Goal: a mean nearest-neighbour distance of 2.3119 Å (within 0.0010 Å) for ZnS (zinc blende), to be reached by adjusting the biaxial strain in the (001) plane. All runs used PBEsol in VASP 6.6.1. The runs were limited to -1.5, 0, +1.5 and +3 %. No other settings were possible.

The series began at 0 %, with a result of 2.3204 Å. So far the result was too high. It is known that stretching a crystal usually moves its atoms apart. On that basis -1.5 % was chosen next. It gave 2.3114 Å. That met the target within the tolerance. The search was closed after two runs.